Search among crystals that contain scandium for a specified longitudinal speed of sound

This entry records the search for a crystal, among 13 crystals that contain scandium, with a longitudinal speed of sound of 3.860 km/s, within 0.200 km/s. The longitudinal speed of sound is calculated with PBEsol in the unnamed code, one candidate at a time.

For all candidates, the mean atomic mass is available in advance, as shown below.

```
candidate,mean atomic mass (u)
La2ScInO6 (P2_1/c),53
ScTl3C3 (P6_3/mmc),99
Sc2AlN3 (I4/mmm),26
Lu2ScAlO6 (C2/m),52
ScWO4 (Cmmm),49
Sc2HfN3 (P-3m1),52
Sc3O (P6_322),38
LiScRhSb (F-43m),69
ScIn3C3 (P6_3/mmc),61
ScAlIn2O6 (C2/m),40
La2ScAlO6 (C2/m),45
Sc2InN3 (I4/mmm),41
Sc2ZrN3 (P-3m1),37
```

Earlier results for crystals that contain scandium show that those with a higher mean atomic mass mostly have a lower longitudinal speed of sound. This trend guides the choice of the next candidate.

The first candidate is La2ScInO6, whose longitudinal speed of sound comes out as 6.202 km/s.

Too high, so LiScRhSb is tried next, with a higher mean atomic mass of 69 u. Its result is 5.314 km/s.

A linear estimate from the two most recent results places the target near a mean atomic mass of 95 u. The closest remaining candidate is ScTl3C3 (99 u), which yields 3.903 km/s.

The result is within the tolerance, and the search ends with this crystal.